### Screening crystals that contain cadmium for a chosen band gap

A band gap of 1.84 eV, within 0.08 eV, is sought among 13 crystals that contain cadmium, calculating the candidates one by one with revPBE in GPAW 26.7.0. The geometries come from an earlier relaxation with PBEsol. For all candidates, the mean atomic mass is known in advance:

\begin{tabular}{lrr}
\hline
candidate & structure & mean atomic mass (u) \\
\hline
InCdSbS4 & I-4 & 68.18 \\
CrCdSe2 & R3m & 80.59 \\
AlCdSbS4 & I-4 & 55.63 \\
MgGa3InCdO8 & R3m & 42.05 \\
MgZn2CdS4 & P3m1 & 49.46 \\
CrCdTe2 & R3m & 104.90 \\
Cd4TeSe2S & Pmm2 & 95.91 \\
Zn2Cd2SeS3 & Fmm2 & 66.34 \\
Mg2ZnCdO4 & C2/m & 36.30 \\
CdPbS2 & R-3m & 95.93 \\
TiCdAg2O4 & P-3m1 & 55.00 \\
MgCd2AsP & P3m1 & 71.00 \\
Zn2CdS3 & I-4m2 & 56.56 \\
\hline
\end{tabular}

Among crystals that contain cadmium, a higher mean atomic mass has mostly come with a smaller band gap in earlier results, which guides the selection. The search starts with AlCdSbS4, which gives 0.99 eV. This result is too low, so a crystal with a lower mean atomic mass is taken next: Mg2ZnCdO4, with a mean atomic mass of 36.30 u. It gives 2.00 eV. A straight line through the last two results puts the target at a mean atomic mass of about 39.36 u. Of the crystals left, MgGa3InCdO8 comes nearest, at 42.05 u, and gives 2.03 eV. The rule of thumb fails for MgGa3InCdO8, whose result moved away from the target, so more than the mean atomic mass is at work. The search goes on. Since the result is too high, MgZn2CdS4 is taken next, with its higher mean atomic mass of 49.46 u. It gives 1.83 eV. The crystal sought is thus found, its value meeting the target of 1.84 eV within the tolerance.